For Al2AsP (R3m), the pressure is sought at which the lattice parameter c comes to 19.3231 Å (within 0.0200 Å). Calculations with PBEsol in GPAW 26.7.0 were used for this. The available settings are limited to 0, 1.5, 3 and 6 GPa.

The first run, at 3 GPa, gives 19.1056 Å.
The value so far is too low. Since pressure usually shortens the lattice parameters, the next run uses 0 GPa, which gives 19.3311 Å.
With this, the tolerance is satisfied and the search was stopped.